## Uniaxial stress of Mg2ZnCdSe4 (Pm) tuned by strain along [100] under uniaxial stress

Goal: a uniaxial stress of 0.648 GPa (within 0.100 GPa) for Mg2ZnCdSe4 (Pm), to be reached by adjusting the strain along [100] under uniaxial stress. All runs used PBE in the unnamed code. The runs were limited to -2, -1, +1 and +2 %. No other settings were possible.

Run 1 was made at -1 % and gave -0.617 GPa. Since the value was too low and more stretching needs more tensile stress, the setting was moved to +1 %. That run gave 0.633 GPa. The search ended here, since the result was inside the tolerance. Total: two runs.